**Adjusting pressure to reach a target mean nearest-neighbour distance in Ba2TaBiO6 (R-3)**

This search finds the pressure that brings the mean nearest-neighbour distance of Ba2TaBiO6 (R-3) to 2.1487 Å, with a tolerance of 0.0040 Å. All runs were done with PBEsol in SIESTA. Only the settings 0, 5, 10, 15 and 20 GPa can be used here, so any value in between has to be judged from these runs.

Starting at 0 GPa, we obtain 2.1691 Å. The current value is too high, and pressure usually brings the atoms closer together. This points to 5 GPa as the next setting. The run gives 2.1477 Å. That result is close enough to the target, and the search ends.